# The band gap of SiO2 (rutile) as we varied the strain along [110] under uniaxial stress

We wanted to find the strain along [110] under uniaxial stress at which SiO2 (rutile) had a band gap of 7.71 eV, give or take 0.02 eV. For that we ran HSE06@PBE in GPAW. All the crystal structures had been relaxed beforehand with PBEsol, and those were the structures the calculations used. Only the settings -2, -1, 0, +1 and +2 % are admissible for the calculations.

To begin with we ran at 0 %, and the result was 7.53 eV.

The value so far was too low. One point could not tell us the direction, so a second run at +2 % was needed, and it gave 7.34 eV.

We drew a straight line through the last two points, which hit the target near -1.9 %. We ran at -2 %, the closest setting we had, and got 7.71 eV.

That fell inside the tolerance, and we were done after three runs.